**Which biaxial strain in the (001) plane gives Fe4CoNi4Pt (Pm) the volume per atom we want**

The target is a volume per atom of 12.515 Å³ for Fe4CoNi4Pt (Pm), within 0.030 Å³. I varied the biaxial strain in the (001) plane and calculated each setting with PBE in VASP. At the moment the only settings I can compute are 0, +1.5, +3 and +4.5 %.

I started at 0 %. That gives 11.836 Å³. Right now the value is too low. Since stretching a crystal usually gives it more volume, I moved to +3 %. The value there is 12.313 Å³. From the last two runs, a linear estimate gives about +4.3 %. The closest available choice is +4.5 %. The result there is 12.524 Å³. That is close enough to the target of 12.515 Å³, and I stopped there.